We have 11 crystals of space group P-3m1 that contain sulfur and want the one whose density is 6.56 g/cm³, give or take 0.10 g/cm³. Each candidate is calculated separately with rev-vdW-DF2 in CP2K.

Here are the candidates with their mean atomic mass, which is known beforehand.

| candidate | mean atomic mass (u) |
|---|---|
| Nb2SnS6 | 55.21 |
| CdPb2SeS2 | 111.65 |
| Pt2SnS6 | 77.91 |
| MoSeS | 68.99 |
| Pd3P2S8 | 49.05 |
| ReMoS4 | 68.40 |
| Ti2SnS6 | 45.20 |
| Hf2Se3S | 104.33 |
| HfWS4 | 81.76 |
| PtSnSe2S2 | 89.31 |
| WSnS4 | 71.80 |

Earlier results for crystals of space group P-3m1 that contain sulfur show that those with a higher mean atomic mass mostly have a higher density. That is a useful guide when choosing the next candidate.

1. For ReMoS4, the first one tried, the density is 6.36 g/cm³.
2. That is too low, so the next candidate should have a higher mean atomic mass: MoSeS, with 68.99 u. It gives 5.85 g/cm³.
3. So MoSeS didn't follow the trend. Its result is further off, and the mean atomic mass is evidently not all that counts. To bring the value up, the next candidate needs a higher mean atomic mass. That is HfWS4, with 81.76 u, which gives 6.86 g/cm³.
4. The linear estimate through the last two runs is a mean atomic mass near 77.97 u. The best match left is Pt2SnS6, with 77.91 u, giving 6.52 g/cm³.

So this crystal is the one, found after four runs.